**Matching a set volume per atom for AlGaIn4N6 (Cm) by varying the strain along [100] under uniaxial stress**

At which strain along [100] under uniaxial stress does the volume per atom of AlGaIn4N6 (Cm) come to 13.776 Å³, within 0.010 Å³? Calculations with r2SCAN, run in VASP, are used to find out. The settings open to calculation are limited to -3.6, -2.4, -1.2 and 0 %.

At 0 %, the first calculation gives 13.844 Å³. At this stage the result is too high. It is known that stretching a crystal usually gives it more volume, so the search moved to -2.4 %, which gave 13.706 Å³. A straight line through the last two runs reaches the target at about -1.2 %. The nearest available setting is -1.2 %, which gives 13.775 Å³. This lies within the tolerance, so the search ends here.